The density of ScVAs2 (R-3m) as a function of biaxial strain in the (0001) plane

The aim here is to find the biaxial strain in the (0001) plane that gives ScVAs2 (R-3m) a density of 5.71 g/cm³, within 0.01 g/cm³. I ran the calculations with PBEsol in VASP. Runs can be done at -1.6, -0.8, 0, +0.8 and +1.6 % and at no other setting.

I began with a run at 0 % and got 5.76 g/cm³. The value so far is too high. Since stretching a crystal usually lowers its density, I moved to +1.6 %, which gave 5.67 g/cm³. Following a straight line through the last two runs leads to about +0.89 %. The nearest available setting, +0.8 %, gave 5.71 g/cm³. Since this lies within the tolerance, no further runs were needed. The search took three runs in total.